**Minimum direct gap of BaNaBi (P-62m) as a function of biaxial strain in the (0001) plane**

This search looks for the biaxial strain in the (0001) plane that gives BaNaBi (P-62m) a minimum direct gap of 0.79 eV, with a tolerance of 0.02 eV. All runs use HSE06@PBE in GPAW. All calculations use crystal structures relaxed previously with PBEsol. Runs are available only at 0, +0.75, +1.5 and +2.25 %.

The run at +1.5 % comes first and gives 0.82 eV. With the result too high and only one run so far, a second is made at +2.25 %: 0.74 eV. The target of 0.79 eV falls between the results of the neighbouring settings +1.5 % and +2.25 %. No setting lies between them, and neither result is within the tolerance. +1.5 % gives the closest value, 0.82 eV. Linear interpolation estimates the crossing at about +1.78 %.